Here we search for the share of C replaced by N that gives ZrC (rock salt) a lattice parameter a of 4.646 Å, within 0.006 Å, using PBEsol in VASP 6.6.1. The choice is limited to 0, 25, 50, 75 and 100 %, the only settings at which runs can be made.

At 50 %, the first result is 4.614 Å.

This is below the target, but one point does not give a direction. A second run at 25 % gives 4.643 Å.

The result is within the tolerance, so no more runs are needed. The search took two runs.